## Choosing among crystals of space group P1 that contain indium by their longitudinal speeds of sound

Problem: find a crystal among 10 crystals of space group P1 that contain indium with a longitudinal speed of sound of 3.6 km/s, within 0.1 km/s. Method: calculate the longitudinal speed of sound with MACE-MPA-0 in MACE 0.3.16, candidate by candidate.

From earlier calculations we know the mean nearest-neighbour distance of each candidate. These values are collected below.

| candidate | mean nearest-neighbour distance (Å) |
|---|---|
| AlInP6O18 | 1.559 |
| ScInSiSnO7 | 1.837 |
| Sc2Al3InN6 | 1.951 |
| GaIn5As4N2 | 2.283 |
| ZnAl6In3 | 2.772 |
| AlGa3InBP6 | 2.248 |
| YAl6InO12 | 1.838 |
| ScAlGa2In4O12 | 1.962 |
| Y4Sc2AlInN8 | 2.183 |
| Al2In2SbAs2P | 2.511 |

For crystals of space group P1 that contain indium, earlier results show that mean nearest-neighbour distance and longitudinal speed of sound mostly move in opposite directions: a larger mean nearest-neighbour distance usually means a lower longitudinal speed of sound. The choice follows from this. Our first choice is Al2In2SbAs2P, and its longitudinal speed of sound is 4.6 km/s. To bring the value down, we pick a crystal whose mean nearest-neighbour distance is larger: ZnAl6In3, at 2.772 Å. The result is 3.6 km/s. No further crystals need to be checked, since this one is within the tolerance of the target.